Selecting one of the films that contain selenium by its surface energy

Target: a surface energy of 0.303 J/m², within 0.010 J/m². Candidates: 9 films that contain selenium. Each is calculated with PET-MAD-S 1.6+D3(BJ) in UPET, one at a time. The following table gives the mean nearest-neighbour distance of every candidate. The values come from earlier calculations.

```
candidate         crystal structure    film  mean nearest-neighbour distance (Å)
CaSeO3(110)                    Pnma   5.2 Å                               1.8027
HgSe(110)               zinc blende   8.7 Å                               2.5928
TeSe(100)                        C2  11.0 Å                               2.4923
ZnCdSeS(010)                 Pmc2_1  21.1 Å                               2.4098
ZnInAsSe(11-20)                 R3m  12.5 Å                               2.4680
ZnCd2SeS2(11-20)               P3m1   6.2 Å                               2.3970
KHgSe(001)                     C2/m  14.5 Å                               2.9275
Al2SeS(100)                  Pmn2_1   9.4 Å                               2.2930
GaAgSe2(110)                  I-42d   4.3 Å                               2.3893
```

Earlier data on films that contain selenium show a trend. A larger mean nearest-neighbour distance mostly comes with a lower surface energy. First candidate: TeSe(100). Result: 0.522 J/m². To bring the value down, a crystal with a larger mean nearest-neighbour distance is chosen. This is KHgSe(001) (2.9275 Å), which gives 0.259 J/m². To bring the value up, a crystal with a smaller mean nearest-neighbour distance is chosen. This is HgSe(110) (2.5928 Å), which gives 0.307 J/m². This crystal matches the target. No further candidates are needed.